**Ir (fcc) and isotropic strain: a step-by-step search for a wanted energy above the undeformed crystal**

The task is to find the isotropic strain at which Ir (fcc) has an energy above the undeformed crystal of 13 meV/atom, give or take 5 meV/atom. We use r2SCAN in the unnamed plane-wave code and try one setting after another. Only -3, -2.5, -2, -1.5, -1 and -0.5 % are available as settings for the runs, and any answer must be chosen from among them.

We begin with a first run at -1.5 %, which gives 36 meV/atom.
Because the current value is too high, we need to push it the other way. Here a basic physical fact helps: the energy rises as the crystal is deformed further. Following it, we choose -0.5 % and obtain 4 meV/atom.
Since the results at -1.5 % and -0.5 % fall on either side of the target, we try -1 %, a setting between the two, and get 16 meV/atom.
This is close enough to 13 meV/atom to count as a match, so no further runs are needed. In total we made three runs.

Before moving on, let us collect the runs we have just described in one table, keeping the order in which they were done.

```
strain (%)	energy above the undeformed crystal (meV/atom)
-1.5	36
-0.5	4
-1	16
```